We want to find the biaxial strain in the (111) plane at which SiC (zinc blende) has a density of 3.067 g/cm³, to within 0.020 g/cm³, using PET-OMAD-S in UPET. Because runs can only be done at -3, -1.5, 0, +1.5 and +3 %, the question has to be settled at one of these settings.

Starting from 0 %, the result is 3.218 g/cm³. Our current value is too high. Physics points the way here: stretching a crystal usually lowers its density. Following that, we moved to +3 % and obtained 3.054 g/cm³.

With that, the result sits within the tolerance of the target, and the search closes after two runs. An interpolation between the runs places the exact value of 3.067 g/cm³ at about +2.76 %.